One candidate at a time, MACE-MPA-0 runs in MACE 0.3.16 look for a crystal among 9 films with (001) faces that contain molybdenum with a surface energy of 3.2 J/m², within 0.1 J/m².

Earlier calculations already provide the mean nearest-neighbour distances of the candidates, shown here:

```json
[
  {"candidate": "Ti2MoSi6(001)", "crystal structure": "C222", "film": "6.5 Å", "mean nearest-neighbour distance (Å)": 2.581},
  {"candidate": "ZnMoO4(001)", "crystal structure": "P2/c", "film": "7.3 Å", "mean nearest-neighbour distance (Å)": 1.850},
  {"candidate": "Mo(001)", "crystal structure": "bcc", "film": "11.1 Å", "mean nearest-neighbour distance (Å)": 2.685},
  {"candidate": "WMoSi4(001)", "crystal structure": "I4_1/amd", "film": "7.8 Å", "mean nearest-neighbour distance (Å)": 2.568},
  {"candidate": "MoGe(001)", "crystal structure": "P2_13", "film": "5.0 Å", "mean nearest-neighbour distance (Å)": 2.535},
  {"candidate": "W2Mo(001)", "crystal structure": "Fmmm", "film": "20.2 Å", "mean nearest-neighbour distance (Å)": 2.730},
  {"candidate": "Ni4Mo(001)", "crystal structure": "I4/m", "film": "7.0 Å", "mean nearest-neighbour distance (Å)": 2.511},
  {"candidate": "BaMoO4(001)", "crystal structure": "I4_1/a", "film": "6.3 Å", "mean nearest-neighbour distance (Å)": 1.960},
  {"candidate": "CoMo2S4(001)", "crystal structure": "C2/m", "film": "16.1 Å", "mean nearest-neighbour distance (Å)": 2.288}
]
```

Among films with (001) faces that contain molybdenum, those whose mean nearest-neighbour distance is larger have mostly shown a higher surface energy in earlier results. The search uses this as a guide.

The search starts with Ti2MoSi6(001), which gives 1.7 J/m².

The result is too low. Next comes W2Mo(001), whose mean nearest-neighbour distance is larger (2.730 Å). It gives 3.2 J/m².

This is the crystal that was wanted, and the search ends.